Calculations with PBE+D3(BJ) in GPAW are used to find the pressure at which NbMoSe4 (P-6m2) has a volume per atom of 18.616 Å³, within 0.100 Å³. The available settings are limited to 0, 2, 4, 6 and 8 GPa.

A first run is made at 0 GPa and gives 20.332 Å³. Because pressure lowers the volume per atom, and the value so far is too high, the search was moved to 4 GPa. A value of 19.073 Å³ was found. The last two runs, joined by a straight line, point to about 5.5 GPa. The nearest setting that can be used is 6 GPa, where 18.634 Å³ is found. This is within the tolerance, and the search ends after three runs.